For Ru (hcp), the pressure giving a lattice parameter c of 4.189 Å within 0.002 Å is located by calculations with LDA in GPAW. Runs can be performed at 0, 3, 6 and 9 GPa, and at no other setting.

The search starts at 0 GPa, with a result of 4.218 Å. It is known that pressure usually shortens the lattice parameters. As the value was too high, the search moved to 3 GPa, and the result was 4.208 Å. A straight line through the last two runs reaches the target at about 8.7 GPa. The nearest available setting is 9 GPa, which gives 4.188 Å. This meets the target within the tolerance. In total, three runs were needed.